**Searching among crystals that contain germanium for a prescribed minimum direct gap**

The question is which of 12 crystals that contain germanium has a minimum direct gap of 0.767 eV, to within 0.100 eV. The minimum direct gap is calculated for one candidate at a time with SIESTA 5.4.2 at the LDA level. The calculations start from structures that had been relaxed with HSE06.

For each candidate, the mean atomic mass is available beforehand, as shown below.

```
candidate	mean atomic mass (u)
ZrGeO4 (I4_1/a)	38.0
CdGeP2 (I-42d)	61.7
SiGe5N8 (Pm)	35.9
Cu2HgGeS4 (I-42m)	66.1
Ge2Bi2O7 (Fd-3m)	61.4
Si3Ge3N8 (R3)	29.6
BaGeF6 (R-3m)	40.5
K2Ge2Pb2O7 (P-3)	57.7
Ag2GeS3 (Cmc2_1)	64.1
ZnGeO3 (Pnma)	37.2
Ba2ZrGeO6 (P4/mmm)	53.5
ZnGeO3 (R-3)	37.2
```

Earlier results for crystals that contain germanium show that those with a higher mean atomic mass mostly have a smaller minimum direct gap, and this guides the choice of candidate.

First in line is ZnGeO3 (R-3), with a calculated minimum direct gap of 2.724 eV. To lower the result, a candidate with a higher mean atomic mass is needed, and Ba2ZrGeO6 (53.5 u) is calculated next, giving 1.933 eV. The value lies above the target, and CdGeP2, whose mean atomic mass of 61.7 u is higher, is tried next. The result is 0.716 eV. This crystal therefore meets the requirement, and the search is complete.